Picking one of the crystals that contain scandium by its bulk modulus

We want to find, among 14 crystals that contain scandium, one with a bulk modulus of 213.65 GPa, give or take 5.00 GPa. I calculate the bulk modulus with MACE-MPA-0 in MACE 0.3.16 for one candidate after the other.

From earlier calculations, the volume per atom of each candidate is already known. Here they are:

```
candidate           volume per atom (Å³)
La2ScInO6 (P4/mmm)                  14.0
Sc3CuTeSeS3 (P-6)                   31.3
ScMnAu4 (C2/m)                      18.1
Sc2AlN3 (C2/m)                      10.6
ScZn5 (P6/mmm)                      16.0
YSc2Ga2N5 (R3m)                     11.3
ScRe6Ge6 (P6/mmm)                   16.0
ScHf3Al2Ga2 (C2/m)                  18.5
Sc2InCo (P4/mmm)                    18.9
ScGaCu2O4 (P-6m2)                   12.4
Sc2TaNbO8 (Immm)                    12.2
Y2Sc2GaN5 (R3m)                     12.4
Sc2Al3InN6 (P3m1)                   12.7
ScInCu2O4 (P2/m)                    13.8
```

The choice was guided by earlier results for crystals that contain scandium, where those with a larger volume per atom mostly had a lower bulk modulus.

I started with YSc2Ga2N5, which gave 179.46 GPa.

Too low, so the search moved to a smaller volume per atom. The next candidate, Sc2AlN3 with 10.6 Å³, gave 217.92 GPa.

Since that is close enough to 213.65 GPa, this crystal is the one the search was meant to find, and the search ends after two runs.